# NbWMo (P3m1) and the biaxial strain in the (0001) plane needed for a target volume per atom

We look for the biaxial strain in the (0001) plane that brings the volume per atom of NbWMo (P3m1) to 15.81 Å³, within 0.02 Å³, using PBEsol calculations in VASP. We can compute the crystal only at -3, -2, -1 and 0 %.

We start at 0 % and obtain 16.07 Å³.
The value so far is too high. Since stretching a crystal usually gives it more volume, the next run moves to −2 %, which gives 15.80 Å³.
This result lies close enough to the target of 15.81 Å³, and the search ends after two runs.